**Selection of a crystal with a chosen effective hole mass from crystals of four elements**

Candidates from a set of 15 crystals of four elements are calculated in turn, with LDA in CP2K 2026.2, until one has an effective hole mass within 0.04 mₑ of 0.24 mₑ.

Earlier calculations provide the following band gap for the candidates.

```
candidate           band gap (eV)
Sc2GaAsN4 (Pm)                1.2
Al3Ga2As2P3 (Cm)              1.3
YScAl2O6 (P-3m1)              4.1
Sc2Al2InN5 (R-3m)             0.8
Sb2PI2Cl (Pmc2_1)             0.4
ScAl2InS6 (Cm)                1.4
Sc2Al2GaAs5 (Imm2)            1.0
ZrTiAl4O10 (Amm2)             3.2
Y2GaBN4 (Pm)                  1.7
CdSiH2O4 (Pm)                 2.3
Y2Sc5InN8 (C222)              0.3
Cd4Pb4SeS7 (Cm)               1.2
Al4InSbAs4 (Imm2)             0.9
B5SbAs2P2 (Imm2)              0.5
Zn3Cd3SeS5 (Cm)               1.1
```

The choice is guided by earlier results for crystals of four elements. In these, a larger band gap mostly accompanies a larger effective hole mass. The first candidate is Zn3Cd3SeS5. Its effective hole mass comes out as 0.30 mₑ. Since the value is too high, the search moves to a smaller band gap. Sc2Al2GaAs5, with 1.0 eV, gives 0.41 mₑ. Sc2Al2GaAs5 does not follow the expected trend, since its result lies further from the target. The band gap is not the only influence. The search is continued. To bring the value down, a candidate with a smaller band gap is taken: B5SbAs2P2, at 0.5 eV. The result is 0.27 mₑ. This crystal is the one sought, and the search ends.